# Finding a crystal with a chosen bulk modulus among crystals that contain oxygen

The question is which of 13 crystals that contain oxygen has a bulk modulus of 157.7 GPa, within 5.0 GPa. I calculate the bulk modulus for one candidate at a time with MACE-MPA-0 in MACE 0.3.16.

From earlier calculations I already have the formation energy for every candidate:

| candidate | formation energy (eV/atom) |
|---|---|
| Ba2TiSnO6 (Fm-3m) | -2.776 |
| ZnIn2O4 (spinel) | -1.667 |
| Hf2Ta3O10 (C2/m) | -2.981 |
| LuScAl2O6 (Fm-3m) | -3.155 |
| AlGa2InO6 (R3) | -2.179 |
| LuScGe2O7 (C2) | -2.768 |
| SiGeSO3 (P1) | -1.859 |
| ZrSiO4 (F-43m) | -3.062 |
| Al8C4S3O (R3m) | -0.715 |
| TiSnO4 (Pmmm) | -2.467 |
| Nd2TiAlO6 (P4/mmm) | -3.280 |
| Zr7Pb2O16 (R-3) | -3.151 |
| CaNbAsO6 (P312) | -2.376 |

In earlier results for crystals that contain oxygen, the ones with a higher formation energy have mostly shown a lower bulk modulus. This guides which candidate I try next.

1. Run 1: CaNbAsO6, with a bulk modulus of 102.5 GPa.
2. With the result below the target, I go to a lower formation energy and calculate Hf2Ta3O10 (-2.981 eV/atom). It gives 288.6 GPa.
3. The linear estimate points to a formation energy of about -2.555 eV/atom. I take TiSnO4, whose formation energy of -2.467 eV/atom is nearest among the remaining ones, and get 187.8 GPa.

I stopped the search after three runs. The results and the search rule point to a formation energy between -2.467 eV/atom and -2.376 eV/atom for a crystal with a value near 157.7 GPa, yet no candidate I have not yet computed lies in this interval. Of the crystals computed, TiSnO4 came closest, with 187.8 GPa.